For BN (wurtzite), we search for the biaxial strain in the (0001) plane that gives a band gap of 9.38 eV within 0.02 eV. The calculations use GFN1-xTB in tblite. The available settings are -2.25, -1.5, -0.75 and 0 %, and no others.

At 0 %, the first run yields 9.66 eV. A first result above the target at the outermost setting leaves only one direction open. The search therefore turns to -0.75 % and finds 9.58 eV. Drawing a straight line through the last two results, we expect the target at about -2.62 %. The nearest setting, -2.25 %, yields 9.18 eV. The last two runs, joined by a straight line, point to about -1.50 %. At -1.5 %, the nearest available setting, the result is 9.38 eV. The result meets the target within the tolerance, and the search stops after four runs.